Task: find, among 14 crystals that contain tin, a crystal whose Young's modulus is 55.8 GPa (tolerance 8.0 GPa). Method: PBEsol, program: VASP, one candidate per run.

Previous calculations provide the mean nearest-neighbour distance of all candidates. They are collected in the following table.

```
candidate         structure  mean nearest-neighbour distance (Å)
Ca6SiSnO2            P4/mmm                               2.5529
InPtSn         half-Heusler                               2.7728
InAgSn                 P3m1                               2.8645
Si9Sn                  Imm2                               2.3699
Si3Sn2C                P321                               2.0707
FeRu2Sn             Heusler                               2.6623
SiSnC2O8               Imm2                               1.4299
CaSn3Se3S             Pm-3m                               2.9448
ZrHf2Si4SnO16         P-4m2                               1.7123
Si3SnC2                P321                               1.9104
LiMgAgSn              F-43m                               2.8756
Sn4PbSe5             I4/mmm                               2.9674
Ge2Sn              I4_1/amd                               2.5480
Cd2GeSnO6                R3                               1.9868
```

In earlier results for crystals that contain tin, the mean nearest-neighbour distance and the Young's modulus mostly move in opposite directions: a larger mean nearest-neighbour distance, a lower Young's modulus. This trend guides the search among the candidates. We start with Si9Sn. The result is 135.9 GPa. To lower the result, LiMgAgSn is taken next, with a larger mean nearest-neighbour distance of 2.8756 Å. It gives 52.8 GPa. The result is within the tolerance, so this is the crystal that was looked for.